**Target maximum zone-centre phonon frequency without LO shift in crystals of space group Cmc2_1: candidate search**

Search among 14 crystals of space group Cmc2_1 for a maximum zone-centre phonon frequency without LO shift of 990.4 cm⁻¹, within 30.0 cm⁻¹. Method: SevenNet-l3i5 in SevenNet 0.13.0, one candidate per run. Mean nearest-neighbour distance from earlier calculations, by candidate:

```
candidate  mean nearest-neighbour distance (Å)
LaTaN2F2                                 2.100
TaGaO4                                   1.903
BaSrCuP2                                 2.653
ScTaO4                                   1.970
BaSrZnP2                                 2.751
LaAsO4                                   1.913
Li4TiS3O                                 2.094
Ga2InSb3                                 2.716
BaSrHgP2                                 2.834
GePbO2                                   2.016
BaSrCdP2                                 2.873
YTaO4                                    2.015
Si2P2O                                   1.896
SiSb2O5                                  1.831
```

The choice relies on earlier results for crystals of space group Cmc2_1: where the mean nearest-neighbour distance is larger, the maximum zone-centre phonon frequency without LO shift is mostly lower.

Candidate 1, Ga2InSb3: maximum zone-centre phonon frequency without LO shift 180.0 cm⁻¹. That is too low. Next comes a crystal with a smaller mean nearest-neighbour distance: SiSb2O5, at 1.831 Å. It gives 992.0 cm⁻¹. This crystal is the one sought. Search complete.